### Locating the pressure at which TaCrAlC (P-3m1) reaches a target density

For TaCrAlC (P-3m1), we search for the pressure that brings the density to 9.115 g/cm³ within 0.040 g/cm³. Each run is an r2SCAN calculation in VASP. Only the settings 0, 5, 10, 15 and 20 GPa can be computed, and the search is restricted to these values.

At 15 GPa, the first calculation gives 9.491 g/cm³.

The result so far is too high, and pressure raises the density. On that basis the search continues with 5 GPa, which returns 9.113 g/cm³. That is within tolerance: 5 GPa gives 9.113 g/cm³, against a target of 9.115 g/cm³.